# Finding a target maximum zone-centre phonon frequency without LO shift among crystals that contain bromine

We search 11 crystals that contain bromine for one whose maximum zone-centre phonon frequency without LO shift equals 428.88 cm⁻¹ within 10.00 cm⁻¹. Each candidate requires a calculation with SevenNet-0+D3(BJ), carried out in SevenNet.

For all candidates, the mean atomic mass is known in advance:

| candidate | structure | mean atomic mass (u) |
|---|---|---|
| LiGaBr4 | Cmmm | 66.0 |
| Cs3Na3Br2O2 | Fmmm | 66.0 |
| Hg3PBrO4 | P2_13 | 86.3 |
| Bi4BrCl3O4 | Amm2 | 90.5 |
| AuBiAsBr | R3m | 140.2 |
| Mg2PBr | R3m | 39.9 |
| LiScBr4 | Cmmm | 61.9 |
| NaBiAsBr | R3m | 96.7 |
| TaSbBr8 | P2/m | 94.2 |
| Sc2I3Br3 | R3 | 88.8 |
| Ti2BrN2F | Pmm2 | 37.1 |

In earlier results for crystals that contain bromine, the mean atomic mass and the maximum zone-centre phonon frequency without LO shift mostly move in opposite directions: a higher mean atomic mass goes with a lower maximum zone-centre phonon frequency without LO shift. This is used to select the next candidate.

1. The first candidate is Ti2BrN2F, and its maximum zone-centre phonon frequency without LO shift comes out as 551.07 cm⁻¹.
2. Too high. We move to a higher mean atomic mass and take LiScBr4, whose mean atomic mass is 61.9 u. The result is 261.63 cm⁻¹.
3. According to a straight line through the last two points, the target lies at a mean atomic mass of about 47.6 u. The remaining candidate closest to this is Mg2PBr (39.9 u), giving 424.03 cm⁻¹.

Since this is within the tolerance, this crystal is the one that was looked for.